Selection of a crystal with a given longitudinal speed of sound from crystals of space group C2 that contain nitrogen

Among 12 crystals of space group C2 that contain nitrogen, a crystal with a longitudinal speed of sound of 6.53 km/s (tolerance 0.10 km/s) is sought. Candidates are calculated one after the other with SevenNet-0 using SevenNet. The mean nearest-neighbour distance of each candidate is known from earlier calculations and is listed in the following table.

```
candidate	mean nearest-neighbour distance (Å)
ZrSi3Ge2N8	1.7803
ZrHfN2	2.2611
TaNb3N4	2.2319
Si3Ge3N8	1.7716
Sc4N3F3	2.0910
Si3Ge2SnN8	1.7821
ZrHf5N2	2.2453
Ta3NbN4	2.2321
Zr2Hf2TiAlN6	2.1512
Zr6Hf4VAlN12	2.1937
In4N3F3	2.1844
HfSi3Ge2N8	1.7772
```

In earlier results for crystals of space group C2 that contain nitrogen, the mean nearest-neighbour distance and the longitudinal speed of sound mostly change in opposite directions: a larger mean nearest-neighbour distance is accompanied by a lower longitudinal speed of sound. The choice of candidates follows this trend.

The search is begun with Ta3NbN4, for which 6.36 km/s is obtained.

Since the result is too low, a smaller mean nearest-neighbour distance is required. The candidate Zr6Hf4VAlN12 (2.1937 Å) gives 6.51 km/s.

The target, 6.53 km/s, is met by this crystal, which is therefore the one sought.